The share of Cu replaced by Pt is varied until the volume per atom of CaCu5 (P6/mmm) lies within 0.20 Å³ of 17.55 Å³. The volume per atom is obtained with r2SCAN in VASP 6.6.1. Only the settings 0, 20, 60, 80 and 100 % are available for calculation.

Run 1 is at 100 % and gives 18.18 Å³. A value that is too high at the end of the range leaves only one direction open. This was the case for the first run. The next run used 60 %. The calculation gave 16.73 Å³.

From a straight line through the last two results, the target lies at about 83 %. The next run is at 80 % and gives 17.46 Å³. The target is met within the tolerance. The search ends with this run.